The question here is the biaxial strain in the (11-20) plane at which WO3 (P6/mmm) attains a band gap of 1.651 eV, within 0.007 eV, and it is answered by calculations with HSE06 in VASP 6.6.1. Runs could be performed at -1, 0, +1 and +2 % and at no other settings.

The search begins at 0 %, which gives 1.712 eV. With the result too high and no direction yet known, a second run is made at +2 %, giving 1.599 eV. On a straight line through the two latest results, the target falls at about +1.1 %, and the run at +1 %, the nearest available setting, gives 1.656 eV. Since this is within the tolerance of the target value, the search was complete after three runs.